### Density of YSe (rock salt) as a function of biaxial strain in the (001) plane

For YSe (rock salt), which biaxial strain in the (001) plane gives a density of 6.110 g/cm³, within 0.020 g/cm³? Each run is an r2SCAN+rVV10 calculation in VASP. The calculations can be done at -3, -2, -1 and 0 % and at no other setting.

At 0 %, the first run gives 5.889 g/cm³. Because stretching a crystal usually lowers its density and the current value is too low, the next setting to try is -2 %. This yields 6.104 g/cm³. The tolerance is met. The search stops here.